Calculations with PET-OMat-S in UPET were used to find the biaxial strain in the (100) plane at which CuBSe2 (I-42d) has a volume per atom of 17.31 Å³, within 0.01 Å³. The calculations are limited to -0.5, 0, +0.5 and +1 %.

At 0 %, the first calculation gave 17.22 Å³. So far the result is too low. It is known that stretching a crystal usually gives it more volume. The search therefore moves to +0.5 %. There the value is 17.31 Å³. This lies within the tolerance of the target value. No further runs are needed.